**Finding the pressure that gives Mo (bcc) a chosen change in volume per atom**

For Mo (bcc), the change in volume per atom should reach -1.612 %, within 0.100 %. The task is to find the pressure at which this happens. Each run is a PBEsol calculation in Quantum ESPRESSO. The set of possible settings is 2, 4, 6 and 8 GPa, and no others can be run.

A first run is made at 8 GPa. It gives -2.656 %.

The first result, taken at the outermost setting, was under the target. The search can only move one way from there, so 4 GPa followed, giving -1.373 %.

The runs at 4 GPa and 8 GPa enclose the target. The setting 6 GPa lies between them. There the result is -2.025 %.

No setting meets the target of -1.612 %. It falls between the results for 4 GPa and 6 GPa, which are neighbours. Both results miss the tolerance. The best choice is 4 GPa, which gives -1.373 %. Linear interpolation puts the target at about 4.7 GPa.

The runs described so far are listed below. The first run is at the top.

\begin{tabular}{lr}
\hline
pressure (GPa) & change in volume (\%) \\
\hline
8 & -2.656 \\
4 & -1.373 \\
6 & -2.025 \\
\hline
\end{tabular}